Matching a target Young's modulus within a set of crystals of space group Pmmm

9 crystals of space group Pmmm are candidates. Goal: Young's modulus 171.82 GPa within 5.00 GPa. The Young's modulus of each is computed in turn with PET-OMat-S in UPET.

The table below lists the mean nearest-neighbour distance of every candidate, taken from earlier calculations.

| candidate | mean nearest-neighbour distance (Å) |
|---|---|
| SrCaAsCl | 2.9187 |
| AlNiCuIr | 2.5303 |
| FePdPt2 | 2.6675 |
| CoPdPtRu | 2.6815 |
| TiNbSi2 | 2.6023 |
| MnCoPdPt | 2.6848 |
| Hf2TiRuN4 | 2.1885 |
| Y3Sc4GaN8 | 2.2836 |
| MnAlNiIr | 2.5758 |

Among crystals of space group Pmmm, a larger mean nearest-neighbour distance mostly goes with a lower Young's modulus, according to earlier results. The search uses this.

First candidate: AlNiCuIr. Its Young's modulus is 186.73 GPa.

Too high. Next is MnAlNiIr, with the larger mean nearest-neighbour distance of 2.5758 Å, giving 174.12 GPa.

This crystal is the one sought. Search complete.